## Tuning the in-plane stress of Ba2ZrTiO6 (P4/mmm) through the biaxial strain in the (110) plane

The target for Ba2ZrTiO6 (P4/mmm) is an in-plane stress of 6.52 GPa, within 0.70 GPa. The setting to find is the biaxial strain in the (110) plane, and r2SCAN calculations in VASP are used for it. Calculations can be done at -2, -1, +1 and +2 % and at no other setting.

At +1 %, the result is 3.35 GPa.
We are too low at the moment. Since more stretching needs more tensile stress, +2 % is the sensible next step. It comes out at 6.36 GPa.
Close enough to the target of 6.52 GPa. The search ends after two runs.